We look for a crystal among 12 antimony-doped crystals with a change in volume per atom of 0.929 %. A result within 0.100 % counts. Each candidate is calculated on its own with MACE-MPA-0 in MACE 0.3.16.

Earlier calculations give the distance to the site's neighbours for each candidate. They are listed in the table below.

```
candidate,crystal structure,defect,mean distance to neighbours (Å)
Pb6Te2Se3S,P3m1,"Sb-doped, cell of 36 atoms",2.978
SiSn3O8,R-3,"Sb-doped, cell of 24 atoms",2.061
Si5Sn,P2/m,"Sb-doped, cell of 24 atoms",2.652
Cd2HgS3,Imm2,"Sb-doped, cell of 30 atoms",2.773
Mg2SeS,R3m,"Sb-doped, cell of 28 atoms",2.839
CdSnAs2,I-42d,"Sb-doped, cell of 32 atoms",2.687
PbF2,fluorite,"Sb-doped, cell of 24 atoms",2.503
TiO2,P4_2/mnm,"Sb-doped, cell of 24 atoms",2.021
La2SiO5,P2_1/c,"Sb-doped, cell of 32 atoms",2.024
SiGe4Sn3,P-43m,"Sb-doped, cell of 32 atoms",2.671
HfSn3S8,R-3m,"Sb-doped, cell of 24 atoms",2.610
ZnSnO3,R3c,"Sb-doped, cell of 40 atoms",2.277
```

Among antimony-doped crystals, a larger distance to the site's neighbours mostly goes with a smaller change in volume per atom. This is known from earlier results. It guided my choice.

The first candidate is Sb-doped SiGe4Sn3. Its change in volume per atom comes out as 0.266 %. Since the result is too low, we look for a smaller distance to the site's neighbours. Sb-doped PbF2 has 2.503 Å. Its result is 0.962 %. It meets the target within the tolerance. The search needed two runs to find this crystal.